# Finding a crystal with a set mean nearest-neighbour distance among crystals of space group R-3m

The search covers 10 crystals of space group R-3m, looking for a mean nearest-neighbour distance of 2.699 Å within 0.020 Å. I calculated the mean nearest-neighbour distance for one candidate at a time, with PET-OMat-S in UPET. For each candidate, the mean atomic mass is already known, as listed below.

| candidate | mean atomic mass (u) |
|---|---|
| HfCr4C5 | 44.7 |
| CoPdSi2Ge2 | 61.1 |
| Li3PdOs3O8 | 55.1 |
| CoRu3Si8 | 48.9 |
| LiScS2 | 29.0 |
| ZrHf | 134.9 |
| Ti2NbAlRu4 | 77.5 |
| ZrHfSe4 | 97.6 |
| NbCr4C5 | 36.1 |
| ZnGeS2 | 50.5 |

For crystals of space group R-3m, earlier results suggest a trend: the mean atomic mass and the mean nearest-neighbour distance tend to rise together, so those with a higher mean atomic mass mostly have a larger mean nearest-neighbour distance. This guides which one to pick.

The first candidate is CoPdSi2Ge2, and its mean nearest-neighbour distance comes out at 2.399 Å.

This is less than the target, which points toward a higher mean atomic mass. ZrHfSe4, with 97.6 u, gives 2.690 Å.

This crystal is the answer, since its result is within the tolerance of the target.